For TaWMo2C4 (P-6m2), the strain along [1-100] under uniaxial stress is sought at which the mean nearest-neighbour distance comes to 2.0615 Å (within 0.0010 Å). Calculations with PBEsol in GPAW 26.7.0 were used for this. Only a fixed set of settings can be used for the runs, namely -3, -1.5, 0, +1.5 and +3 %.

Starting at 0 %, the result is 2.0797 Å.

The value so far is too high. Since stretching a crystal usually moves its atoms apart, the next run uses -3 %, which gives 2.0619 Å. The target of 2.0615 Å is thus met within tolerance, and the search stops here.